Finding the pressure that gives In2TeSe (P4/mmm) a target density

The goal is the pressure that brings the density of In2TeSe (P4/mmm) to 6.86 g/cm³, within 0.04 g/cm³. We calculate with rev-vdW-DF2 in VASP. For this question, the data set offers runs at 0, 1.5, 3 and 6 GPa and nowhere else.

The search begins at 3 GPa, which gives 7.29 g/cm³. So far the result is too high. Because pressure raises the density, the next run uses 0 GPa and obtains 6.86 g/cm³. That matches the target of 6.86 g/cm³ within the tolerance, and the search ends after two runs.